We search 12 crystals that contain germanium for one whose effective electron mass equals 0.63 mₑ within 0.03 mₑ. Each candidate requires a calculation with PW91, carried out in SIESTA.

For each candidate, the band gap has already been calculated. These values are collected in the following table.

```
candidate   structure  band gap (eV)
HfGeO4          P-6m2          4.237
GeC2O6           C222          3.623
GeSe4C             Cc          1.089
Si2GeO6            C2          4.298
Si2GeCO8           C2          4.144
Si5GeN8           I-4          3.371
ZrSi2GeO8          C2          4.216
HfGeSn2O8        Immm          0.819
Mg2Zn2GeO5        R3m          0.764
Si2GeSnO8          C2          2.975
Ba4GeTe4Se        R3m          0.848
Si2GeSnO8          P1          2.740
```

In earlier results for crystals that contain germanium, the band gap and the effective electron mass mostly rise together: a larger band gap goes with a larger effective electron mass. This is used to select the next candidate. The first candidate is Mg2Zn2GeO5, and its effective electron mass comes out as 0.27 mₑ. Since the value lies below the target, Si2GeSnO8 (P1) follows, with its larger band gap of 2.740 eV. It yields 0.64 mₑ. This agrees with the target of 0.63 mₑ within the tolerance, which identifies the crystal sought after two runs.